The aim is to find the biaxial strain in the (10-10) plane at which PtIr (R-3m) attains a volume per atom of 14.71 Å³, to within 0.03 Å³. Calculations with LDA in GPAW 26.7.0 provide the answer. Runs are available at -1.5, 0, +1.5 and +3 % and at no other settings.

Starting at 0 %, we find 14.22 Å³. The current result is too low, and stretching a crystal usually gives it more volume. The next run therefore uses +3 % and yields 14.69 Å³. With this result inside the tolerance, the search concludes.